At which biaxial strain in the (111) plane does the density of states near the Fermi level of Sr (bcc) reach 1.341 states/eV per atom, within 0.010 states/eV per atom? This is answered with WC calculations in FLEUR. Structural relaxation was done first, with r2SCAN, and the calculations here were run on the resulting structures. Only the following settings can be run: -1.5, -0.75, 0, +0.75 and +1.5 %.

The first run, at 0 %, gives 1.397 states/eV per atom. The value is above the target. With a single point the direction is not yet known, so we try -0.75 % next and get 1.336 states/eV per atom. Since this lies within the tolerance, the setting is accepted and the search ends.